Target: a minimum direct gap of 2.93 eV ± 0.01 eV for ZnWO4 (P2/c). The setting varied is biaxial strain in the (100) plane, and each run is a PBE calculation in Quantum ESPRESSO. The available settings are limited to -2, -1, 0, +1 and +2 %.

A first calculation at 0 % returns 2.89 eV. Being too low, the first result leaves the direction open. A second run at +2 % returns 2.82 eV. The last two runs, joined by a straight line, point to about -1.1 %. Taking the nearest available setting, -1 %, gives 2.92 eV. This is within the tolerance of the target, so the search ends here.

The table below lists every run described above, in the order in which they were carried out.

```
strain (%),minimum direct gap (eV)
0,2.89
2,2.82
-1,2.92
```